This section determines, by r2SCAN calculations in the unnamed plane-wave code, the share of Ta replaced by V that brings the lattice parameter a of TaN (WC type) to 2.911 Å within 0.010 Å. Calculations are available only at the following settings: 0, 33.3, 66.7 and 100 %.

Starting at 33.3 %, the result is 2.882 Å. Too low. With one point the direction is undetermined, so the next run is at 100 %: 2.727 Å.

The previous step went the wrong way. Reversing direction, a run at 0 % gives 2.936 Å. The target 2.911 Å is bracketed by the results for the adjacent settings 0 % and 33.3 %, and neither result is within the tolerance. Of the two, 0 % comes closer, at 2.936 Å. Interpolating linearly, the target would be reached near 15 %.